**Target density among crystals of three elements**

This search goes through 9 crystals of three elements to find a density of 2.633 g/cm³ within 0.200 g/cm³. The calculations use vdW-DF in SIESTA 5.4.2, one candidate at a time.

The mean atomic mass of each candidate is already known and is listed below.

```
candidate                  mean atomic mass (u)
IrWO5 (Amm2)                                 65
NbVN2 (Fdd2)                                 43
AlBN2 (Cmm2)                                 16
PbTiO3 (cubic perovskite)                    61
Si2N2O (Cmc2_1)                              20
YTaO4 (P2/c)                                 56
AlBN2 (P3m1)                                 16
Hf4C3O (Cmmm)                                96
NaBS2 (R3m)                                  24
```

Earlier results for crystals of three elements show that those with a higher mean atomic mass mostly have a higher density. This guides the choice among the candidates. The first candidate is NbVN2, with a density of 6.987 g/cm³. Too high a result calls for a lower mean atomic mass. The candidate AlBN2 (Cmm2), at 16 u, gives 2.208 g/cm³. Too low a result calls for a higher mean atomic mass. The candidate Si2N2O, at 20 u, gives 2.736 g/cm³. The crystal therefore meets the target. No further candidates were examined.